Finding the biaxial strain in the (0001) plane at which W2Mo2Se5S3 (P3m1) reaches a target band gap

To find the biaxial strain in the (0001) plane at which the band gap of W2Mo2Se5S3 (P3m1) is 0.688 eV, within 0.007 eV, I ran a series of calculations with PBE+D3(BJ) in VASP. I should add that I can only run the calculations at -1.5, -0.75, 0, +0.75 and +1.5 % and at nothing in between.

The first run, at 0 %, gave 0.651 eV.
Since the result was too low and one point alone gives no direction, I added a run at −0.75 %, which came out at 0.672 eV.
A straight line through the last two runs reaches the target at about −1.32 %, and the nearest setting available is −1.5 %, which gave 0.692 eV.
Since this lies within the tolerance, the search was complete after three runs.